My question here is simple: what thickness of a film with (110) faces brings the band gap of ZnTe (zinc blende) to 2.91 eV, give or take 0.02 eV? To find out, I ran GLLB-SC calculations in GPAW. The atomic positions and cells had been relaxed with PBE before I ran these calculations. The settings available to me were limited to 4.4, 6.6, 8.7 and 10.9 Å.

The first calculation, at 4.4 Å, comes out at 3.54 eV. At the edge of the available range, the first setting gives a value above the target. The search is thus restricted to one side. Setting 8.7 Å is tried next and yields 2.84 eV.

Since 4.4 Å and 8.7 Å bracket the target, the next run is at 6.6 Å, in between. It gives 2.90 eV. That result lies within the tolerance, so three runs were all it took.